Bulk modulus across crystals of space group P3m1: search for a target value

This search looks for a crystal with a bulk modulus of 308.69 GPa, within 10.00 GPa, among 8 crystals of space group P3m1. Each candidate in turn gets a PET-OMat-S calculation in UPET 0.3.1. From earlier calculations, the mean nearest-neighbour distance of every candidate is already known:

\begin{tabular}{lr}
\hline
candidate & mean nearest-neighbour distance (Å) \\
\hline
In2Ni2Cu & 2.514 \\
V4WCN4 & 2.087 \\
Sr2SbCl & 3.079 \\
AlCu7Ag8 & 2.674 \\
TiTa3Co8 & 2.483 \\
Co8NiRu & 2.466 \\
Nb4WCN4 & 2.213 \\
MgZn2CdS4 & 2.409 \\
\hline
\end{tabular}

For crystals of space group P3m1, earlier results indicate that the mean nearest-neighbour distance and the bulk modulus mostly move in opposite directions. The search therefore picks candidates by their mean nearest-neighbour distance.

1. The search begins with Co8NiRu. Its bulk modulus comes out at 178.16 GPa.
2. This is too low, so the next candidate has a smaller mean nearest-neighbour distance: V4WCN4, at 2.087 Å. It gives 335.13 GPa.
3. From a straight line through the two latest points, the target lies at a mean nearest-neighbour distance of about 2.151 Å. Among the rest, Nb4WCN4 with 2.213 Å is closest. It returns 313.28 GPa.

With this result, the crystal matches the target, and the search finishes.